## Search among crystals that contain lithium for a target density

This search looks among 11 crystals that contain lithium for a density of 0.627 g/cm³, within 0.100 g/cm³, calculating one candidate at a time with PBE in VASP. Each candidate's mean atomic mass is known beforehand and shown in the table below.

```
candidate,mean atomic mass (u)
LiAl3O (P-3m1),20.8
LiTmH4 (Cmmm),30.0
LiBe (P4/mmm),8.0
LiReS4 (I4/mmm),53.6
CaLi (WC type),23.5
LiY3 (P6/mmm),68.4
Li3F2 (C2),11.8
Li3H2 (Cm),4.6
LiY (Cmcm),47.9
Li2O (antifluorite),10.0
Li4BH (P-3m1),6.6
```

For crystals that contain lithium, earlier results indicate that the density is mostly higher where the mean atomic mass is higher, which informs the choice of candidate. LiY is the first candidate. Its density is 3.162 g/cm³. Too high. Next comes Li3F2, whose mean atomic mass is lower at 11.8 u, and it gives 1.268 g/cm³. Li3H2 follows, as its mean atomic mass of 4.6 u is lower and the last result was too high. The result is 0.602 g/cm³. The search is complete, since this crystal's result is within the tolerance.